**Progress on a search of films that contain zinc by ionisation energy**

The question is which of 12 films that contain zinc has an ionisation energy of 5.84 eV, within 0.04 eV. We calculate the ionisation energy with r2SCAN in VASP, one candidate at a time.

Earlier calculations already give the band gap for every candidate. These values are collected here.

| candidate | crystal structure | film | band gap (eV) |
|---|---|---|---|
| Zn5TeSeS3(010) | Imm2 | 7.9 Å | 2.0 |
| ZnHgTeS(11-20) | P3m1 | 6.5 Å | 1.8 |
| MgZnSe2(110) | I-42d | 8.2 Å | 2.9 |
| ZnCdO2(110) | P4/mmm | 6.8 Å | 0.3 |
| Zn3TeSeS(100) | Imm2 | 4.0 Å | 2.4 |
| ZnCd2SeS2(100) | I-4m2 | 8.1 Å | 1.9 |
| ZnS(001) | P4_2/mnm | 7.6 Å | 3.1 |
| MgZnO2(010) | Cm | 8.2 Å | 2.6 |
| Mg2Zn2SeS3(11-20) | P3m1 | 9.9 Å | 3.0 |
| ZnSi2SnO6(001) | C2/c | 7.7 Å | 3.2 |
| Mg2ZnHgO4(010) | Amm2 | 12.0 Å | 0.8 |
| ZnGa2S4(101) | I-42m | 4.7 Å | 2.6 |

Earlier results for films that contain zinc show that those with a larger band gap mostly have a higher ionisation energy. We use this to guide the choice of candidates.

The first candidate is Mg2Zn2SeS3(11-20), and its ionisation energy comes out as 6.09 eV.

Since the value is too high, we picked MgZnO2(010), which has a smaller band gap of 2.6 eV. The result is 5.83 eV.

We stop with MgZnO2(010), whose result of 5.83 eV is close enough to 5.84 eV. It took two runs.